The task is to identify which of 10 films that contain cobalt has a net spin moment per atom of 2.4 μB within 0.1 μB. Candidates are calculated one after another with LDA, using VASP. All calculations were performed on structures previously relaxed with PBE. For each candidate, the density of states near the Fermi level has been obtained in earlier calculations. These values are collected in the table below.

\begin{tabular}{lrrr}
\hline
candidate & crystal structure & film & DOS within 0.2 eV of the Fermi level (states/eV per atom) \\
\hline
FeCoPd2(110) & Pmmm & 8.8 Å & 1.113 \\
CoNiSi2(110) & Pmm2 & 6.6 Å & 0.630 \\
ScTaFeCo(110) & P4mm & 8.7 Å & 0.788 \\
Al2GaCo3(100) & – & 8 Å, Ga at the surface & 1.112 \\
Fe3CoNi(0001) & – & 8 Å, Ni at the surface & 0.989 \\
Fe3Co(010) & Cmmm & 4.0 Å & 1.140 \\
MnCo2Ni(110) & Pmm2 & 8.2 Å & 1.567 \\
FeCoB2(010) & Pmc2\_1 & 11.8 Å & 0.841 \\
Fe3CoPd(0001) & – & 8 Å, Pd at the surface & 1.133 \\
MnCoS2(11-20) & R-3m & 5.3 Å & 0.948 \\
\hline
\end{tabular}

Among films that contain cobalt, earlier results indicate that the net spin moment per atom is mostly larger where the density of states near the Fermi level is higher. This trend was used in selecting candidates.

For CoNiSi2(110), the first candidate, the net spin moment per atom is calculated to be 0.0 μB.

A crystal with a higher density of states near the Fermi level is required because the result lies below the target. Fe3CoPd(0001), with a density of states near the Fermi level of 1.133 states/eV per atom, is calculated next and gives 2.0 μB.

The straight line through the latest two results reaches the target near a density of states near the Fermi level of 1.234 states/eV per atom. Fe3Co(010), whose density of states near the Fermi level of 1.140 states/eV per atom is the closest of the remaining candidates, is calculated next and gives 2.4 μB.

This is within the tolerance of the target, 2.4 μB, and this crystal is therefore identified as the one sought. The search ended after three runs.